The question is which of 9 crystals of four elements has a band gap of 0.730 eV, within 0.100 eV. The band gap is calculated with PBE in GPAW 26.7.0, one candidate at a time. Earlier calculations have already provided the formation energy of every candidate, summarised in the table that follows.

| candidate | formation energy (eV/atom) |
|---|---|
| SrTiCu2Se4 (Ama2) | -0.94 |
| CuAgGeSe3 (Cm) | -0.22 |
| ZrHfGe2O8 (C222) | -2.44 |
| Ba2Hf2N3F3 (P4mm) | -2.13 |
| Sc2BeP2Se (P-6m2) | -0.92 |
| Cs2GaAgCl6 (P-3m1) | -1.41 |
| SrMgTi2O6 (I4mm) | -2.92 |
| CoNiSiGe (P4mm) | -0.20 |
| CaHfRu4Ge4 (C2/m) | -0.41 |

Within crystals of four elements, previous results suggest that a higher formation energy usually comes with a smaller band gap, so the formation energy serves as a guide.

The first candidate is Cs2GaAgCl6, with a calculated band gap of 2.304 eV. Since the result lies above the target, the next candidate should have a higher formation energy. The crystal CoNiSiGe, with -0.20 eV/atom, gives 0.000 eV. Following a straight line through the last two results, the target should lie at a formation energy of about -0.58 eV/atom. The nearest candidate still available is CaHfRu4Ge4, with -0.41 eV/atom, and it gives 0.000 eV. That is too low, so a crystal with a lower formation energy is chosen next: SrTiCu2Se4, whose formation energy is -0.94 eV/atom. It gives 0.757 eV. This result lies within the tolerance, and the crystal is the one sought.